The task was to find which of 8 crystals that contain antimony had an effective electron mass of 1.28 mₑ, within 0.01 mₑ. The effective electron mass was calculated with PBEsol in VASP for one candidate at a time. From earlier calculations, the minimum direct gap of every candidate was already known. These values are listed below.

| candidate | minimum direct gap (eV) |
|---|---|
| CsNb2SbO7 (P4/mmm) | 1.95 |
| Al2SbP (P-4m2) | 0.52 |
| Ca2MgSb2H4O10 (P-1) | 2.77 |
| Al3GaSb4 (Cc) | 0.73 |
| B4SbAs2P (R3m) | 1.39 |
| AlSbO4 (P3_121) | 2.67 |
| YSb5O12 (R-3m) | 3.31 |
| GaCdSbS4 (I-4) | 1.33 |

Since earlier results for crystals that contain antimony mostly paired a larger minimum direct gap with a larger effective electron mass, this was used to decide which candidate to try.

The search began with GaCdSbS4. Its effective electron mass came out as 0.50 mₑ.

This was too low, so a crystal with a larger minimum direct gap was chosen next: YSb5O12, whose minimum direct gap was 3.31 eV. It gave 1.29 mₑ.

The result was within the tolerance, so this crystal was the one looked for.